The biaxial strain in its plane is varied until the calculated mean nearest-neighbour distance of SbAsTe2S (single layer) comes within 0.001 Å of 2.788 Å. All runs use LDA in GPAW 26.7.0. Results may be obtained at 0, +0.8, +1.6 and +3.2 %, but not at intermediate or other settings.

At 0 %, the first run yields 2.759 Å. At this stage the result was too low. It is known that stretching a crystal usually moves its atoms apart. Accordingly, the search moved to +0.8 %, where the calculated value was 2.766 Å. A straight line through the last two runs reaches the target at about +3.31 %. The nearest available setting, +3.2 %, gives 2.788 Å. As this is within the tolerance of the target value, no further runs were made. The search required three runs.